**Finding the biaxial strain in the (0001) plane that gives WMo3N4 (P-6m2) a chosen in-plane stress**

For WMo3N4 (P-6m2), I searched for the biaxial strain in the (0001) plane that gives an in-plane stress of 18.193 GPa within 2.000 GPa, using calculations with PBE in the unnamed code. My calculations are limited to the settings -3, -1.5, +1.5 and +3 %.

I started at -1.5 % and got -11.389 GPa. The value so far was too low. Since more stretching needs more tensile stress, I moved to +3 %, which gave 18.437 GPa. Since this lies within the tolerance, I took it as the final result and stopped.